This section searches 11 films with (110) faces that contain sulfur for a work function of 3.96 eV within 0.06 eV, calculating one candidate after another with PBEsol in VASP 6.6.1. The table lists the mean nearest-neighbour distance of each candidate as obtained in earlier calculations.

```
candidate       crystal structure                    film  mean nearest-neighbour distance (Å)
WSnTe2S2(110)                Imm2                  16.1 Å                                2.523
Si4SO7(110)                     –  12 Å, S at the surface                                1.789
PdPtS2(110)                  Pmm2                   6.0 Å                                2.250
Eu2TeS(110)                P4/mmm                   6.1 Å                                2.906
RuS2(110)                    Pa-3                   5.9 Å                                2.181
SnS(110)                rock salt                  10.1 Å                                2.739
CsRbPt3S4(110)               Fmm2                  11.0 Å                                2.537
Ta4SeS(110)                  P4mm                   9.4 Å                                2.569
NiS2(110)                    Pa-3                   7.8 Å                                2.124
PtReTe2S2(110)               Imm2                   5.1 Å                                2.396
PbSnS2(110)                P4/mmm                  14.6 Å                                2.758
```

The choice is guided by earlier results for films with (110) faces that contain sulfur, in which a larger mean nearest-neighbour distance was mostly accompanied by a smaller work function. Run 1: PdPtS2(110), 5.47 eV. Since the value lies above the target, Eu2TeS(110) is chosen for its larger mean nearest-neighbour distance of 2.906 Å. It yields 3.12 eV. A straight line through the last two results puts the target at a mean nearest-neighbour distance of about 2.672 Å. Of the crystals left, SnS(110) comes nearest, with 2.739 Å, and gives 3.97 eV. This is the crystal sought. The search is complete after three runs.